### Adjusting the biaxial strain in the (100) plane to set the mean nearest-neighbour distance of Si5Ge (C2/m)

The search concerned Si5Ge (C2/m): at which biaxial strain in the (100) plane would its mean nearest-neighbour distance be 2.402 Å, within 0.001 Å? It was carried out with PET-OMat-S in UPET. Calculations could be performed at 0, +1.2, +2.4 and +3.6 %, and at these settings alone.

At +1.2 %, the first calculation yielded 2.385 Å. The value obtained so far was too low. Since stretching a crystal usually moves its atoms apart, the next run used +3.6 %, which gave 2.402 Å. This lay within the tolerance of the target, and the search ended there after two runs.